We look for a crystal with a volume per atom of 22.46 Å³, within 0.40 Å³, among 14 crystals that contain platinum. Each candidate is calculated separately with LDA, using SIESTA 5.4.2. The mean atomic mass is already known for each candidate and is listed in the following table.

| candidate | mean atomic mass (u) |
|---|---|
| Cu3Pt (Pmmm) | 96 |
| NiPd2PtGe4 (Pm) | 95 |
| TiCu4Pt (F-43m) | 83 |
| Fe4Co3Pt (Im-3m) | 74 |
| ZrPt (Cmcm) | 143 |
| VPt2 (Immm) | 147 |
| Co2PdPtSi4 (Pm) | 66 |
| PtMoTeSe3 (P3m1) | 109 |
| NiPt (R-3m) | 127 |
| HfPtTe2Se2 (Pm) | 131 |
| Li3PtSn4 (P2/m) | 86 |
| ScPt (CsCl type) | 120 |
| NiPtSi2 (Pmn2_1) | 77 |
| PtBi (NiAs type) | 202 |

Earlier results for crystals that contain platinum show that those with a higher mean atomic mass mostly have a larger volume per atom. This trend guides the choice of the next candidate.

We begin with TiCu4Pt, for which the calculation gives 12.14 Å³. Since the last result is too low, VPt2 is chosen next for its higher mean atomic mass of 147 u. The calculation gives 13.91 Å³. As the result falls short of the target, we turn to a crystal with a higher mean atomic mass, namely PtBi (202 u), which yields 22.44 Å³. This crystal meets the requirement, and the search is complete after three runs.